At which biaxial strain in the (0001) plane does the density of Pt2Si3 (P6_3/mmc) reach 9.78 g/cm³, within 0.02 g/cm³? I answer this with PET-MAD-S 1.6 calculations in UPET. I can run calculations only at the following settings: 0, +0.8, +1.6 and +2.4 %.

I start at 0 % and obtain 9.88 g/cm³. The value so far is too high. Since stretching a crystal usually lowers its density, I moved to +1.6 %, which gives 9.68 g/cm³. Drawing a straight line through the last two results puts the target near +0.80 %. At +0.8 %, the nearest setting, I obtain 9.78 g/cm³. This result lies within the tolerance of the target, and I stop after three runs.